Starting from 12 crystals that contain fluorine, candidates were calculated one by one with PET-OMat-S in UPET to find one with a density of 5.008 g/cm³, within 0.070 g/cm³. Each candidate's mean atomic mass was known beforehand, as listed here.

| candidate | structure | mean atomic mass (u) |
|---|---|---|
| Cs2NaBiF6 | Fm-3m | 61.2 |
| BaF2 | fluorite | 58.4 |
| Cs2NiF6 | Fm-3m | 48.7 |
| Li3CoF6 | R-3 | 19.4 |
| KZnCO3F | P-6m2 | 26.2 |
| Na3ScF6 | P2_1/c | 22.8 |
| MnClF | half-Heusler | 36.5 |
| FeNiF4 | Cmmm | 31.8 |
| K2NiF4 | I4/mmm | 30.4 |
| Sn2OF5 | C2/m | 43.6 |
| Mg2ZnCoF8 | P-1 | 27.1 |
| In2CoF4 | I4/mmm | 52.1 |

Among crystals that contain fluorine, a higher mean atomic mass mostly went with a higher density in earlier results, and the search made use of this. The first candidate was Sn2OF5, with a density of 4.793 g/cm³. Being too low, this pointed to a crystal with a higher mean atomic mass. The choice was Cs2NiF6, with 48.7 u, and it gave 3.925 g/cm³. Against expectation from the mean atomic mass, the result for Cs2NiF6 moved away from the target. The search continued with other candidates. To raise the value, a higher mean atomic mass was needed. BaF2, with a mean atomic mass of 58.4 u, came next and gave 4.698 g/cm³. This was too low, so a crystal with a higher mean atomic mass came next: Cs2NaBiF6, with a mean atomic mass of 61.2 u. It gave 4.995 g/cm³. With this, the crystal matching 5.008 g/cm³ had been found, after four runs.